Which pressure gives Y (hcp) the wanted lattice parameter a

The aim is to find the pressure at which the lattice parameter a of Y (hcp) comes to 3.541 Å, within 0.005 Å, using PBE calculations in GPAW. Calculations can be carried out only at the following settings: 0, 1, 2 and 4 GPa.

A first run at 0 GPa yields 3.650 Å. It is known that pressure usually shortens the lattice parameters. With the current value too high, the search moves to 1 GPa, and the run returns 3.620 Å. From a linear estimate through the last two runs, the target lies near 3.6 GPa. The run at 4 GPa, the closest available, gives 3.543 Å. The search is complete, since this value is within the tolerance.